The question addressed here is what thickness of a film with (010) faces gives NbWSi2Ge2 (Cm) a surface energy of 2.477 J/m², within 0.001 J/m². It is answered by a sequence of PBEsol calculations in VASP 6.6.1. Calculations are available only at the following settings: 4.9, 6.6, 8.2 and 9.8 Å.

Starting at 4.9 Å, the value obtained is 2.327 J/m². At the extreme setting used first, the value was too low. This leaves only the settings on one side to be tried. The run at 6.6 Å gives 2.474 J/m². The direction of the last step was correct, but its size was too small. Continuing in the same direction, the run at 8.2 Å gives 2.477 J/m². The deviation from the target is within the tolerance, and the search stops here.